## Adjustment of the density of Al2Os (I4/mmm) through the share of Os replaced by Ru

The share of Os replaced by Ru at which the density of Al2Os (I4/mmm) reaches 9.801 g/cm³, within 0.200 g/cm³, is determined from calculations with PBEsol in VASP. The set of settings for which runs are possible is limited to 0, 25, 50, 75 and 100 %.

A first run at 25 % gives 8.928 g/cm³.

A second run is required because the first value lies below the target and a single point does not indicate the direction. At 75 %, 7.160 g/cm³ is obtained.

The last two runs define a straight line that meets the target near 0 %. The closest setting that can be used is 0 %, which gives 9.808 g/cm³.

Since the deviation from 9.801 g/cm³ is within the tolerance, this setting was accepted and the search was terminated after three runs.

A complete list of the runs, arranged in the sequence in which they were carried out, is given in the table below.

```
share replaced (%)  density (g/cm³)
25                            8.928
75                            7.160
0                             9.808
```